The search covers 11 crystals that contain potassium and seeks a formation energy of -1.4578 eV/atom, within 0.0700 eV/atom, using HSE06 in the unnamed plane-wave code for one candidate after another. For each candidate, the volume per atom is already known from earlier calculations:

```
candidate  structure  volume per atom (Å³)
Rb2KTa3O9       P3m1                 13.04
K5Li3O4        P-43m                 17.59
KBaV2O6        Fm-3m                 11.28
KLiMnCl6        P312                 26.89
Rb2KNb3O9       P3m1                 13.44
K7LiO4         P-43m                 20.31
KSrZr2O6      P4/mmm                 14.34
KNaMnCl6        P312                 29.24
KNbO3            R3m                 12.97
KLi7O4         P-43m                  9.87
KMnAgCl6        P312                 29.08
```

The search relies on a trend from earlier results for crystals that contain potassium: where the volume per atom is larger, the formation energy is mostly higher as well.

The first result, for Rb2KNb3O9, is -2.5343 eV/atom. Too low. A candidate with a larger volume per atom follows, namely KLiMnCl6 at 26.89 Å³, and yields -1.4137 eV/atom. The crystal therefore fits the target, which ends the search.